Target minimum direct gap among crystals of space group Imm2

Which of 13 crystals of space group Imm2 has a minimum direct gap of 2.1 eV, within 0.1 eV? Minimum direct gap is calculated for one candidate at a time with r2SCAN in VASP. Input structures: relaxed with LDA. Mean atomic mass of the candidates, known in advance:

```
candidate    mean atomic mass (u)
CsLuNiO3                    69.09
Ga2InAs3                    79.84
TaNbN2                      75.47
Ga2InP3                     57.86
LuScAlN3                    48.15
GaIn2As3                    87.35
Ga2S3                       47.13
Sc2GeTe2Se2                 82.24
Ga2InSb3                   103.26
GaIn2AsP2                   72.71
B3PN2                       15.24
P3N5                        20.37
Ga3PN2                      44.69
```

Trend used for selection, valid for crystals of space group Imm2: a higher mean atomic mass usually goes with a smaller minimum direct gap, according to earlier results.

Candidate 1: GaIn2As3, result 0.4 eV.

This is too low, so a crystal with a lower mean atomic mass is next: Ga2S3, with 47.13 u. It gives 2.1 eV.

This is the crystal being searched for, and the search ends.